# Si3GeO8 (P2/m): finding the strain along [100] under uniaxial stress that gives a chosen minimum direct gap

The question is which strain along [100] under uniaxial stress gives Si3GeO8 (P2/m) a minimum direct gap of 3.88 eV, to within 0.01 eV. I answered it with PBEsol calculations in VASP. Runs are only available at -2.4, -1.6, -0.8 and 0 %.

At -1.6 % the result is 3.93 eV.

Too high. With one point the direction is unclear, so a second run at -0.8 % gives 3.88 eV.

That meets the target of 3.88 eV within the tolerance, so no further runs are needed.